### Matching a prescribed density within a set of crystals of space group I4/mmm

The question is which of 10 crystals of space group I4/mmm has a density of 5.598 g/cm³, within 0.300 g/cm³. I calculate the density for one candidate at a time with r2SCAN+D3(BJ) in VASP 6.6.1. I use the known mean atomic mass of each candidate, given in this table:

| candidate | mean atomic mass (u) |
|---|---|
| AuF | 107.98 |
| Na2La2NCl5 | 51.51 |
| Ti2CS2 | 34.37 |
| HgCl | 118.02 |
| HgF | 109.79 |
| HgI | 163.75 |
| Sb3S3O2 | 61.68 |
| I | 126.90 |
| Mg3Cu2Cl2O4 | 30.45 |
| HgBr | 140.25 |

Guide for the search: among crystals of space group I4/mmm, earlier results show that a higher mean atomic mass mostly comes with a higher density.

1. My first calculation is for Mg3Cu2Cl2O4. It gives 3.975 g/cm³.
2. The last value is too low. I continue with Sb3S3O2, whose mean atomic mass of 61.68 u is higher, and get 5.468 g/cm³.

This is the crystal sought. The search is complete.